Finding the biaxial strain in the (001) plane that gives Sr3HfTi2O9 (Cmmm) a prescribed volume per atom

For Sr3HfTi2O9 (Cmmm), the volume per atom depends on the biaxial strain in the (001) plane. The aim is to find the setting that gives 12.579 Å³ within a tolerance of 0.040 Å³, and MACE-MPA-0 calculations in MACE are used for this. The settings at which a calculation may be performed are restricted to -2, -1, 0, +1 and +2 %.

At 0 %, the calculation yields 12.914 Å³. The next setting is fixed by the observation that stretching a crystal usually gives it more volume. As the present value is too high, the run is made at -2 %. It gives 12.555 Å³. The target of 12.579 Å³ is thus met within the tolerance, and the search is complete after two runs.